This part looks for a crystal among 12 crystals that contain titanium whose Debye temperature is 726.25 K, with a tolerance of 30.00 K. Candidates are calculated one after the other with PET-OMat-S, using UPET 0.3.1. Each candidate's mean atomic mass is known in advance and appears in the table below.

\begin{tabular}{lrr}
\hline
candidate & structure & mean atomic mass (u) \\
\hline
ZrTi5N6 & P-3m1 & 34.6 \\
Ti4CoNiCu2 & P4mm & 54.5 \\
TiWCN & P2/m & 64.4 \\
TiNbO4 & I4\_1md & 34.1 \\
TiAlAg6 & Pmm2 & 90.3 \\
Hf2TiTaSi4 & Pmmm & 87.3 \\
Ti2Ta & cubic Laves & 92.2 \\
TiCdCu2Te4 & I-42m & 99.7 \\
TiTa2CN2 & P-3m1 & 75.0 \\
TiSi4C5 & R3m & 22.0 \\
Ti2SiGe & C2/m & 49.1 \\
TiCo4Mo & Pmma & 63.3 \\
\hline
\end{tabular}

For crystals that contain titanium, previous calculations suggest that a higher mean atomic mass usually goes together with a smaller value of the Debye temperature. The search made use of this trend.

Starting with Ti4CoNiCu2, the Debye temperature comes out as 422.70 K.

The result lies below the target, so TiNbO4 is tried next, as its mean atomic mass is lower (34.1 u). It gives 597.19 K.

This is too low, so the next candidate has a lower mean atomic mass: TiSi4C5, with 22.0 u. It gives 894.06 K.

Since no untried candidate has a mean atomic mass between 22.0 u and 34.1 u, which is where the results and the search rule place the wanted crystal, the search ends without a result. TiNbO4 came closest, with 597.19 K.